Among 12 crystals that contain gallium, which one comes to a minimum optical phonon frequency of 123 cm⁻¹, within 4 cm⁻¹? To find out, r2SCAN+D4 calculations are run in the unnamed code, one crystal at a time. For each candidate, the volume per atom is already available from earlier work. The table lists them.

| candidate | structure | volume per atom (Å³) |
|---|---|---|
| GaCuSe2 | I-42d | 21.5 |
| GaS | Pnnm | 22.1 |
| MgGaInO4 | Imma | 11.5 |
| GaS | P6_3/mmc | 21.6 |
| Ga4CN2O | I-42m | 11.6 |
| GaP | R-3m | 20.1 |
| Ga2AsP | P3m1 | 21.2 |
| Ga3InSe2S2 | P3m1 | 24.4 |
| Ga2SiS | I-42d | 21.3 |
| LuGaO3 | R-3 | 11.4 |
| GaTe | P6_3/mmc | 30.7 |
| GaInCu2O4 | P-6m2 | 12.2 |

In previous results for crystals that contain gallium, the minimum optical phonon frequency is mostly lower when the volume per atom is larger. That trend guides which candidate to try.

We start with MgGaInO4. Its minimum optical phonon frequency comes out as 98 cm⁻¹. The value falls short, so the next choice is LuGaO3, with a smaller volume per atom of 11.4 Å³. It comes out at 124 cm⁻¹. So this crystal meets the target 123 cm⁻¹, and no further candidates need to be checked.